The volume per atom of HfO2 (Pnma) should come to 9.6 Å³, give or take 0.1 Å³. We vary the biaxial strain in the (001) plane and compute the volume per atom with MS-B86bl in VASP. The search is limited to -2.4, -1.2, 0, +1.2 and +2.4 %. Runs at other settings are not possible.

At 0 %, the first run gives 9.9 Å³. The current value is too high, and stretching a crystal usually gives it more volume. We therefore try -2.4 % and get 9.6 Å³. That matches 9.6 Å³ within the tolerance, and the search is done.